## Finding the share of Ga replaced by In at which GaAlN2 (Cm) reaches a target lattice parameter a

The question addressed is which share of Ga replaced by In gives GaAlN2 (Cm) a lattice parameter a of 5.797 Å to within 0.020 Å. The answer comes from a series of MACE-MPA-0 calculations in MACE. Calculations are limited to a fixed set of settings, namely 0, 33.3, 66.7 and 100 %.

At 0 %, the starting point, the result is 5.486 Å. With the starting setting at the edge of what is available and its result below the target, the search can only proceed in one direction. It moves to 66.7 %, where the calculation returns 5.691 Å. The direction of the last step was right but its size was too small, so 100 % is tried next and gives 5.801 Å. This result lies within the tolerance around the target of 5.797 Å, so the search stops here after three runs. If the results are interpolated, exactly 5.797 Å corresponds to a setting of about 98.8 %.

Taken together, the runs described in this section are summarised below in the order in which they were made.

```json
[
  {"share replaced (%)": 0, "a (Å)": 5.486},
  {"share replaced (%)": 66.7, "a (Å)": 5.691},
  {"share replaced (%)": 100, "a (Å)": 5.801}
]
```